For MoSe2 (P6_3/mmc), the aim is a band gap of 1.188 eV, within 0.006 eV. The biaxial strain in the (0001) plane is varied, and each setting is calculated with HSE06 in PySCF. The atomic positions and cell shapes had been optimised with PBE+D3(BJ) in advance. Runs can be carried out at -2.4, -1.2, 0, +1.2 and +2.4 %, and at no other setting.

Starting at 0 %, the calculation returns 1.201 eV. The target lies below this value. A second run at +2.4 % is needed to see which way the value moves. It returns 1.156 eV. Fitting a straight line through the last two runs suggests about +0.7 %. At +1.2 %, the nearest available setting, the value is 1.172 eV. A linear interpolation between the results for 0 % and +1.2 % reaches the target of 1.188 eV at about +0.5 %. That point lies between two available settings. Neither of them meets the tolerance. The closest result is 1.201 eV, for 0 %.